**Finding the biaxial strain in the (001) plane for a set effective electron mass in TiO2 (C2/m)**

Runs with PBEsol in VASP determine the biaxial strain in the (001) plane at which TiO2 (C2/m) has an effective electron mass of 2.008 mₑ, within 0.030 mₑ. Runs are possible at -3, -1.5, 0 and +1.5 % only.

At -3 %, the first calculation gives 1.701 mₑ. The opening run takes the outermost setting and falls short of the target. No setting lies further out, so the next candidate is 0 %. It gives 2.007 mₑ. This result is close enough to 2.008 mₑ, and the search ends after two runs.